We want the share of Nb replaced by Sb at which NbO (Pm-3m) has a volume per atom of 14.32 Å³. A tolerance of 0.40 Å³ is allowed. The runs use MACE-MPA-0 in MACE 0.3.16. Runs are possible only at 0, 16.7, 66.7, 83.3 and 100 %.

At 0 %, the first run gives 12.79 Å³.

As the first run was made at an end of the range and fell short, there is just one direction left to explore. Trying 66.7 % gives 15.34 Å³.

The last two runs define a straight line. It meets the target at roughly 40 %. At 16.7 %, the nearest setting, we get 13.53 Å³.

The search ends without a match. The target of 14.32 Å³ falls between the results for 16.7 % and 66.7 %. These are neighbouring settings, but both miss the tolerance. We report 16.7 %, which gives 13.53 Å³. Linear interpolation puts the target near 39 %.